## Determination of the share of Zr replaced by Ti at which ZrN (rock salt) attains a specified density of states near the Fermi level

The task is to find the share of Zr replaced by Ti at which ZrN (rock salt) has a density of states near the Fermi level of 0.406 states/eV per atom, to within 0.005 states/eV per atom. The answer is sought through PBE calculations in VASP 6.6.1. Calculations are available at the following settings only: 0, 33.3, 66.7 and 100 %.

A first run at 66.7 % gives 0.427 states/eV per atom. The value exceeds the target. As one run does not reveal the direction, 0 % is tried next, giving 0.335 states/eV per atom. Since the results at 0 % and 66.7 % bracket the target, 33.3 %, which lies between the two, is tried next and gives 0.404 states/eV per atom. The result meets the target within the tolerance, and the search stops here, after three runs. By interpolation between runs, the setting for exactly 0.406 states/eV per atom is roughly 36.2 %.